For BaSrZr2O6 (Amm2), the biaxial strain in the (001) plane was sought at which the calculated density equals 5.46 g/cm³ within 0.01 g/cm³. All runs used MACE-MPA-0 in MACE. Runs are restricted to -1, 0, +1 and +2 %.

Starting at 0 %, the calculation yields 5.53 g/cm³. Because stretching a crystal usually lowers its density, a result that is too high points to +2 % as the next setting. That run gives 5.40 g/cm³. Next, +1 % is chosen as the available setting nearest to +1.1 %, where a straight line through the last two results meets the target. It gives 5.46 g/cm³. That is close enough to 5.46 g/cm³, and the search concludes after three runs.